For MoTe2 (P6_3/mmc), the number of layers giving an electron affinity of 4.084 eV, within 0.009 eV, is located through rev-vdW-DF2 calculations in Quantum ESPRESSO 7.5. Only the following settings are available for runs: 1, 2, 3 and 4 layers.

Run 1 is at 4 layers: 4.191 eV. The first run already used a setting at the end of the range, and its value came out too high. That leaves only the settings on one side of it, so the next run uses 3 layers. It gives 4.158 eV. Not far enough yet. A run further on, at 2 layers, gives 4.080 eV. The search ends at 2 layers: 4.080 eV meets 4.084 eV, after three runs.